At what pressure is the lattice parameter a of AlIn3B2N6 (Cm) 12.263 Å, to within 0.006 Å? We find out with SevenNet-l3i5 calculations in SevenNet 0.13.0. Runs are possible only at 0, 2.5, 5 and 10 GPa.

The first try uses 2.5 GPa and yields 12.228 Å. The current result is too low. It is known that pressure usually shortens the lattice parameters. This points to 0 GPa, which gives 12.264 Å.

With this result inside the tolerance, the search ends. It takes two runs in all. Interpolation between the runs gives about 0.07 GPa for exactly 12.263 Å.